The task is to find which of 14 crystals of four elements has a bulk modulus of 69.17 GPa, within 6.00 GPa. The bulk modulus is calculated for one candidate at a time with r2SCAN in the unnamed plane-wave code.

For each candidate, the volume per atom is already available from earlier calculations. The values are as follows.

| candidate | volume per atom (Å³) |
|---|---|
| NbAu3Se2S2 (Cmm2) | 26.8 |
| Sr6AlGaN6 (P-6) | 19.2 |
| GaInCdO4 (Imma) | 12.6 |
| Al3CuP2Te2 (P-4m2) | 23.7 |
| Sr2Ca2As2O (Imm2) | 25.1 |
| CuPtIrRu (P4mm) | 13.7 |
| Y2Sc5InN8 (P4/mmm) | 12.4 |
| HfTiAsC (P4/mmm) | 15.4 |
| Al3GaIn2Sb6 (P3m1) | 31.2 |
| LiIn2BiSe2 (I-4m2) | 30.1 |
| Sr3Zr2RuO9 (P-3m1) | 13.5 |
| ScGa11Ge6O30 (P1) | 11.2 |
| GaInCdTe4 (I-4) | 34.3 |
| MgCdSeS (Pmm2) | 25.7 |

Earlier results for crystals of four elements show that those with a larger volume per atom mostly have a lower bulk modulus. This guides which candidate to try next.

1. The first candidate is LiIn2BiSe2, and its bulk modulus comes out as 33.58 GPa.
2. Since the value is too low, we pick NbAu3Se2S2, whose volume per atom is smaller at 26.8 Å³. The calculation gives 36.24 GPa.
3. That is too low, so the next candidate has a smaller volume per atom: Al3CuP2Te2, with 23.7 Å³. It gives 71.96 GPa.

Since this matches 69.17 GPa within the tolerance, the search ends with this crystal.